We searched for the strain along [001] under uniaxial stress that brought the uniaxial stress of Zr3Ti4N7 (C2/m) to -3.0 GPa, within 0.6 GPa, using PET-OMAD-S calculations in UPET. Only the settings -1.6, -0.8, +0.8 and +1.6 % were accessible to the calculations.

A first run was made at +1.6 %. It gave 5.6 GPa. Because more stretching needs more tensile stress, a value that was too high pointed towards +0.8 %. The run at +0.8 % gave 2.9 GPa. A linear estimate from the last two runs put the target at about -0.95 %, so we ran at -0.8 %, the closest setting available. It gave -3.1 GPa. This was close enough to the target, and we stopped the search at that point.

The table below lists all runs described above, in the order in which they were made.

```
strain (%)  uniaxial stress (GPa)
1.6                           5.6
0.8                           2.9
-0.8                         -3.1
```